**Shear strain between [11-20] and [0001] as a control on the mean nearest-neighbour distance of GeSb4Te7 (P-3m1)**

Calculations with rev-vdW-DF2 in VASP 6.6.1 serve to locate the shear strain between [11-20] and [0001] at which GeSb4Te7 (P-3m1) reaches a mean nearest-neighbour distance of 3.007 Å, within 0.002 Å. The available settings were limited to 0, +2.25, +4.5 and +6.75 %.

The search begins at 0 %, with a result of 3.033 Å.

With the first setting already at the limit of the range and its result too high, every remaining candidate lies on one side. Next in line is +4.5 %, with a result of 3.008 Å.

This is within the tolerance, and the search ends after two runs.